Out of 13 crystals of space group P-3m1, I looked for one with a longitudinal speed of sound of 4.82 km/s, within 0.10 km/s. Each candidate was calculated in turn using PET-OMat-S in UPET. The mean atomic mass of each candidate is already known and is listed in the table below.

| candidate | mean atomic mass (u) |
|---|---|
| Co6AgIr | 81.7 |
| Ta2NbCo9 | 82.1 |
| Co2Ni9Pt | 70.1 |
| ZrHf3Al4N8 | 52.9 |
| Co3Cu | 60.1 |
| VCrBi2 | 130.2 |
| VCrAs2 | 63.2 |
| HfTi2N3 | 52.7 |
| Zr2PC | 56.4 |
| ZrTi2WN4 | 53.4 |
| BaCaLi2Sb2 | 72.5 |
| CaMg2P2 | 30.1 |
| CrMo3N4 | 49.5 |

For crystals of space group P-3m1, earlier results suggest that a higher mean atomic mass usually goes with a lower longitudinal speed of sound. This trend helped to decide which candidate to try next. First, ZrHf3Al4N8 was calculated, and the result is 7.30 km/s. The value is above the target, so the next candidate has a higher mean atomic mass. This is Co6AgIr (81.7 u), which gives 4.79 km/s. The result is within the tolerance of the target, which means this is the crystal being looked for. The search took two runs.